## The biaxial strain in the (100) plane at which HfSn3O8 (Cmmm) reaches a desired maximum zone-centre phonon frequency without LO shift

We look for the biaxial strain in the (100) plane that brings the maximum zone-centre phonon frequency without LO shift of HfSn3O8 (Cmmm) to 809 cm⁻¹, within 3 cm⁻¹, using PBEsol calculations in VASP 6.6.1. We can compute the crystal only at -2.25, -1.5, -0.75 and 0 %.

At 0 %, the calculation returns 753 cm⁻¹. No setting lies past the first one, and that first run gives a value that is too low. The search therefore turns to the remaining side and tries -0.75 %, which produces 770 cm⁻¹. Fitting a straight line to the last two runs, we expect the target at about -2.47 %. The run at -2.25 %, the nearest setting, returns 811 cm⁻¹. This result lies close enough to the target of 809 cm⁻¹, and the search ends after three runs.

Here are all the runs, in the order they were made.

```
strain (%)	max. phonon at Γ, no LO shift (cm⁻¹)
0	753
-0.75	770
-2.25	811
```